# Biaxial strain in the (11-20) plane and the in-plane stress of Ba3SrTa2O9 (P-3m1): locating a target value

We want the in-plane stress of Ba3SrTa2O9 (P-3m1) to be −4.19 GPa, within 0.40 GPa. The question is which biaxial strain in the (11-20) plane gives this. Calculations with PBEsol in VASP answer it. The runs can be done at -2, -1, +1 and +2 %. No other settings are possible.

Start with +2 %. The calculation returns 3.32 GPa. We have a value that is too high. It is known that more stretching needs more tensile stress. This points to +1 % as the next setting. That run gives 1.75 GPa. By a linear estimate, the target is reached at about −2.8 %. We take −2 %, the nearest setting. The run gives −4.17 GPa. That is within the tolerance, and no further run is needed.